### Finding a set electron affinity among films that contain oxygen

Aim: find which of 15 films that contain oxygen has an electron affinity of 2.0 eV, within 0.2 eV. The electron affinity is calculated with vdW-DF-cx in SIESTA 5.4.2, one candidate at a time. Earlier calculations give the band gap of each candidate. The table lists them.

| candidate | crystal structure | film | band gap (eV) |
|---|---|---|---|
| InCuO2(11-20) | R3m | 3.5 Å | 0.64 |
| KCaCO3F(11-20) | P-6m2 | 5.2 Å | 4.41 |
| ZrO2(010) | P2_1/c | 10.5 Å | 2.26 |
| TiO2(100) | C2/m | 11.8 Å | 2.75 |
| Li2O(111) | antifluorite | 13.4 Å | 3.38 |
| Sr2ZnCu2S2O2(100) | I4/mmm | 7.9 Å | 1.05 |
| GeO2(100) | P4_32_12 | 7.5 Å | 1.98 |
| TiSiO4(010) | Cmmm | 15.7 Å | 0.86 |
| SnO2(001) | rutile | 6.4 Å | 0.53 |
| ZnWO4(010) | P2/c | 11.6 Å | 3.00 |
| Ba2SnO4(001) | I4/mmm | 19.9 Å | 2.32 |
| Al2CuAgO4(11-20) | P-6m2 | 7.3 Å | 1.11 |
| Ta2O5(010) | Cmmm | 13.0 Å | 0.85 |
| HfO2(100) | P4_2/nmc | 7.1 Å | 3.72 |
| MgO(001) | rock salt | 6.3 Å | 3.69 |

The choice uses a trend seen before in films that contain oxygen. Crystals of this kind with a larger band gap mostly have a smaller electron affinity.

1. The first candidate, TiO2(100), gives 4.7 eV.
2. The last result is too high, so the search moves to a larger band gap. KCaCO3F(11-20) (4.41 eV) gives 1.2 eV.
3. A straight line through the last two results puts the target at a band gap of about 4.03 eV. Closest among those left is HfO2(100) (3.72 eV), which gives 2.1 eV.

This is the crystal we were looking for. No further candidate is needed.